Calculations with PBE+D3(BJ) in CP2K 2026.2, one candidate at a time, should find which of 11 crystals that contain tellurium has a Debye temperature of 247 K within 3 K. For each candidate, the volume per atom is already known from earlier calculations:

```
candidate      structure  volume per atom (Å³)
LiIn2CuTe4           I-4                 31.09
LiAgTe      half-Heusler                 22.97
Cd4TeSe2S           P3m1                 29.59
K2AlInTe4          I-42m                 32.36
Bi2TeO2           I4/mmm                 20.43
InTlTe5              I-4                 34.39
Cd2TeSe            P-4m2                 31.97
Cs5KTe2H2         I4/mmm                 39.24
Cd4Te3Se           P-43m                 33.54
Cd4TeSeS2             Pm                 28.33
ZnTe            wurtzite                 28.54
```

To choose among the candidates, the search uses what earlier results show for crystals that contain tellurium, namely that a larger volume per atom mostly comes with a lower Debye temperature. For Cd4TeSe2S, the first candidate, the calculated Debye temperature is 153 K. A smaller volume per atom should raise the value, so we try Bi2TeO2 (20.43 Å³) and find 249 K. This crystal is therefore the one the search looks for.